## The volume per atom of RbFeF4 (P4/mmm) as a function of biaxial strain in the (001) plane, with a search for a target value

I look for the biaxial strain in the (001) plane at which the volume per atom of RbFeF4 (P4/mmm) comes to 16.747 Å³, within 0.050 Å³, using PBEsol in the unnamed plane-wave code. My calculations cover 0, +1, +2 and +3 % and nothing else.

My first run is at 0 % and yields 16.121 Å³. So far the result is too low, and stretching a crystal usually gives it more volume. I therefore tried +1 % next and got 16.361 Å³. From a straight line through the last two points, the target should lie at about +2.6 %. The closest setting I can use is +3 %, and it gives 16.853 Å³. I next take +2 %, between +1 % and +3 %, since the target lies between their results. This gives 16.604 Å³. The search ends without a match. The target, 16.747 Å³, falls between the results for the neighbouring settings +2 % and +3 %, and neither result is within the tolerance. My best run is +3 %, with 16.853 Å³. A linear estimate between the two gives about +2.6 %.

All runs mentioned so far are summarized below, in the order they were done.

```
strain (%)  volume per atom (Å³)
0                         16.121
1                         16.361
3                         16.853
2                         16.604
```